### Progress on matching a set minimum direct gap among crystals that contain tantalum

Which of 12 crystals that contain tantalum has a minimum direct gap of 3.6 eV, within 0.1 eV? To answer this, we calculated the minimum direct gap of the candidates one at a time, with r2SCAN in VASP.

For each of the candidates, the mean nearest-neighbour distance is available from previous calculations, as shown below.

```
candidate              mean nearest-neighbour distance (Å)
Ta2PbBi2O9 (I4/mmm)                                  2.111
TaIrSi (half-Heusler)                                2.564
YTaO4 (I-4m2)                                        2.015
Ta2SbAsO8 (P1)                                       1.897
TaTlPb2O6 (Fm-3m)                                    2.188
Na2TaO3 (C2/m)                                       2.103
CaTa2Bi2O9 (I4/mmm)                                  2.099
LaScTa2O8 (P2)                                       1.980
K3TaO8 (I-42m)                                       1.847
K3TaNb2O9 (Cm)                                       2.099
NaTaO3 (Fd-3m)                                       2.109
ScTaO4 (P2/c)                                        1.957
```

Among crystals that contain tantalum, a larger mean nearest-neighbour distance has generally gone together with a smaller minimum direct gap in earlier results, so the search was steered accordingly. The first candidate was LaScTa2O8, whose minimum direct gap came out as 4.6 eV. That was higher than wanted, so the search continued with TaTlPb2O6, which has a larger mean nearest-neighbour distance at 2.188 Å. Its result was 2.6 eV. With the value below the target, we moved to YTaO4, whose mean nearest-neighbour distance of 2.015 Å is smaller, and found 3.5 eV. The search therefore stopped with this crystal as the one being looked for.